### Elastic constant C33 of crystals of space group R-3m that contain selenium and selection of a candidate

For 13 crystals of space group R-3m that contain selenium, the task is to find one whose elastic constant C33 equals 55 GPa within 3 GPa, by calculating the elastic constant C33 of single candidates in MACE with MACE-MPA-0. Values of volume per atom from earlier calculations are given for all candidates in the following table.

```
candidate   volume per atom (Å³)
Pb2SeS                    28.718
ZnNiSe2                   17.567
Co3Ge2Se2                 15.048
Mg2ZnCdSe4                21.194
MnCdSe2                   22.192
SrPbSe2                   30.960
CaPbSe2                   28.524
Sn5Te2Se3                 29.564
Ge7Se5S2                  21.971
LaTlSe2                   33.067
MgPbSe2                   25.467
CaSnSe2                   27.884
BaMgSe2                   28.368
```

Earlier results for crystals of space group R-3m that contain selenium show that those with a larger volume per atom mostly have a lower elastic constant C33. This is used to guide the choice of candidates. Starting with Ge7Se5S2, a value of 88 GPa was obtained. To bring the value down, the search moved to a larger volume per atom: Pb2SeS, with 28.718 Å³, gave 66 GPa. A straight line through the last two results put the target at a volume per atom of about 32.091 Å³. Of the remaining candidates, LaTlSe2 came nearest (33.067 Å³) and gave 53 GPa. This crystal reproduces 55 GPa within the tolerance and is therefore the one that was looked for.